Calculations with PBEsol+D3(BJ) in Quantum ESPRESSO are used to find which of 11 crystals that contain phosphorus has a band gap of 0.59 eV to within 0.06 eV, treating one candidate at a time. Prior to these calculations, the structures had been relaxed with r2SCAN. The mean atomic mass is already known for each candidate and is listed in the following table.

| candidate | mean atomic mass (u) |
|---|---|
| In3BAs2P2 (Pmm2) | 71 |
| Ga2AsP (P-4m2) | 61 |
| GaIn2Bi2P (I-4m2) | 125 |
| AlIn2AsP2 (P3m1) | 66 |
| In5As3P2 (Imm2) | 86 |
| AlP (zinc blende) | 29 |
| Ga6As5P (Cm) | 69 |
| Ga5As3P2 (Imm2) | 64 |
| Al3Ga2AsP4 (Imm2) | 42 |
| Ga3SbAs2P2 (Cm) | 68 |
| In6As5P (Cm) | 91 |

Earlier results for crystals that contain phosphorus show that those with a higher mean atomic mass mostly have a smaller band gap. This guides the choice of candidates.

1. The first candidate is In3BAs2P2, with a calculated band gap of 0.00 eV.
2. This is below the target, so a crystal with a lower mean atomic mass is taken next. The choice is Al3Ga2AsP4, whose mean atomic mass is 42 u, and it gives 1.39 eV.
3. A linear estimate through the last two points indicates a mean atomic mass of about 59 u for the target. The remaining candidate nearest to this is Ga2AsP, at 61 u, which gives 1.01 eV.
4. To bring the result down, a candidate with a higher mean atomic mass is needed. The next calculation is for Ga6As5P, with a mean atomic mass of 69 u, and gives 0.61 eV.

This lies within the tolerance, and the crystal is accordingly the one being looked for.